We search 12 crystals that contain silicon for a minimum direct gap of 5.886 eV, with a tolerance of 0.200 eV. Candidates are calculated one by one using revTPSS in VASP.

For each candidate the mean nearest-neighbour distance is already known from previous calculations, as shown below.

```
candidate     structure  mean nearest-neighbour distance (Å)
SiC         zinc blende                                 1.89
SiO2             P3_221                                 1.62
TiSi3O8            P2/m                                 1.81
Hf2SiGeO8          Imm2                                 1.87
ZrSi3O8            C2/m                                 1.81
Si5SnN8            R-3m                                 1.84
SiO2               Pnma                                 1.66
SiC            wurtzite                                 1.88
SiGe        zinc blende                                 2.41
SiGeO4             Cmmm                                 1.82
HfSiO4           P6_3mc                                 1.68
TiPtSi     half-Heusler                                 2.53
```

Within crystals that contain silicon, earlier results show that the minimum direct gap is mostly smaller when the mean nearest-neighbour distance is larger. Candidates are chosen with this in mind.

We start with TiSi3O8 and obtain a minimum direct gap of 1.200 eV.

This is too low, so the next candidate has a smaller mean nearest-neighbour distance: SiO2 (P3_221), with 1.62 Å. It gives 6.272 eV.

A straight line through the last two results puts the target at a mean nearest-neighbour distance of about 1.63 Å. Of those left, SiO2 (Pnma) comes nearest (1.66 Å), and it gives 5.917 eV.

This crystal meets the target of 5.886 eV, and the search stops here.